In this exercise, the ionisation energy of 11 films that contain scandium is calculated one at a time with PBEsol in Quantum ESPRESSO 7.5 until one comes within 0.10 eV of 4.29 eV. For each candidate, the band gap was obtained in earlier calculations. The values are collected here.

```
candidate          crystal structure                    film  band gap (eV)
ScGa2N3(10-10)                     –  8 Å, Sc at the surface            1.5
ScAlMgO4(11-20)                  R3m                   4.9 Å            3.4
YScN2(110)                    P4/mmm                   9.4 Å            0.0
Sc3C2F(11-20)                  P-3m1                   6.6 Å            0.7
ScAlO3(11-20)                    R3c                   7.6 Å            3.7
ScInO3(11-20)                   P3m1                   6.7 Å            2.0
ScAuO2(10-10)               P6_3/mmc                   5.6 Å            2.4
Sc2BiSeBrO3(101)                   –  7 Å, Se at the surface            2.6
Y2ScInN4(11-20)                 R-3m                   8.4 Å            0.6
Sc2Al3InN6(10-10)               P31m                  14.8 Å            2.1
Sc3In2N5(010)                   Immm                   6.8 Å            1.2
```

In earlier results for films that contain scandium, crystals with a larger band gap mostly show a higher ionisation energy. That is the rule used here to select candidates. We start with YScN2(110). Its ionisation energy comes out as 3.18 eV. The result is too low, so the search moves to a larger band gap. For Sc3In2N5(010), with 1.2 eV, the value is 4.04 eV. From a linear estimate based on the last two results, the target lies near a band gap of 1.5 eV. We take ScGa2N3(10-10) (1.5 eV) and get 3.67 eV. Against the rule of thumb, ScGa2N3(10-10) takes the result further from the target. Clearly band gap is not the only factor, and the search continues. Since the result is too low, we pick a crystal with a larger band gap, namely Sc2Al3InN6(10-10) (2.1 eV), and get 4.28 eV. The search among the candidates therefore ends with this crystal, whose result lies within the tolerance.